The question addressed here is which strain along [100] under uniaxial stress gives Zn2SeS (Cm) a uniaxial stress of −0.813 GPa, to within 0.080 GPa. Runs are carried out with Stillinger-Weber in LAMMPS. Only the settings -1, -0.5, +0.5 and +1 % are available for these runs.

The search begins at +1 %, where the value is 0.829 GPa. The value so far is too high. Since more stretching needs more tensile stress, the next setting lies on the side this indicates, and −0.5 % gives −0.390 GPa. On a linear estimate from the two most recent runs, the target lies near −1.02 %. A run at −1 %, the nearest available setting, gives −0.782 GPa. The result is within tolerance, which concludes the search.